Of 8 crystals of space group Pmmm that contain oxygen, which reaches an effective hole mass of 3.0 mₑ, within 0.1 mₑ? Calculations with mBJ in VASP answer this, one candidate at a time. Structures were relaxed beforehand with r2SCAN.

Values of the band gap, taken from earlier calculations, are listed for all candidates.

| candidate | band gap (eV) |
|---|---|
| Zr2HfSiO8 | 2.9 |
| HfSi2GeO8 | 3.5 |
| Si3SnO8 | 4.7 |
| HfTi2SiO8 | 2.5 |
| HfSiGe2O8 | 3.4 |
| Zr3GeO8 | 2.8 |
| ZrSiGeSnO8 | 2.7 |
| HfSiSn2O8 | 3.2 |

Among crystals of space group Pmmm that contain oxygen, those with a larger band gap have mostly had a smaller effective hole mass in earlier results, and the search uses this.

The search starts with HfSiSn2O8, which gives 2.6 mₑ.

The value lies below the target, so ZrSiGeSnO8 is chosen for its smaller band gap, 2.7 eV. It yields 3.0 mₑ.

That is close enough to the target, and this crystal is the one looked for.